The refractive index at 193 nm is to be 2.19, within 0.05, for one of 9 crystals of four elements. Candidates are calculated singly with SCAN, using VASP. The geometries used here come from relaxations with r2SCAN.

The candidates and their band gaps, as found in earlier calculations, are given in the table.

| candidate | band gap (eV) |
|---|---|
| CdHgSn2Se2 (Pccm) | 0.000 |
| Ga2InAgS4 (I4/m) | 0.453 |
| In3SbAsP (Pm) | 0.000 |
| GaCd2AgO4 (I-42m) | 0.000 |
| CdHgSn2Se2 (Pmma) | 0.000 |
| GaCd2AgO4 (Ama2) | 0.000 |
| Cu2HgGeS4 (I-42m) | 0.228 |
| Sr2SiGeO6 (P4/mmm) | 1.764 |
| Sr2SiGeO6 (Pmma) | 1.579 |

For crystals of four elements, earlier results show the refractive index at 193 nm is mostly higher where the band gap is larger. That points the way.

1. Starting with Cu2HgGeS4, the calculated refractive index at 193 nm is 2.12.
2. Too low, so Ga2InAgS4 is tried next, with its larger band gap of 0.453 eV. Result: 1.91.
3. For Ga2InAgS4 the value moved the wrong way, so the band gap is clearly not the only factor. The search carries on. Since the value falls short of the target, we choose a larger band gap: Sr2SiGeO6 (Pmma) (1.579 eV), which gives 2.18.

This crystal therefore meets the requirement, which ends the search.